Finding the pressure that gives HfNi2Si2 (I4/mmm) the wanted density

At which pressure does the density of HfNi2Si2 (I4/mmm) reach 9.06 g/cm³, within 0.02 g/cm³? We answer this with PET-OMat-S calculations in UPET. Only 0, 3, 6 and 9 GPa are available as settings for the runs.

At 0 GPa, the first calculation yields 8.64 g/cm³. With the value too low, we turn to 6 GPa, because pressure raises the density. This run gives 8.92 g/cm³. The linear estimate from the last two runs points to about 9.0 GPa, so we run the nearest setting, 9 GPa, and get 9.06 g/cm³. This lies within the tolerance, so the search stops here after three runs.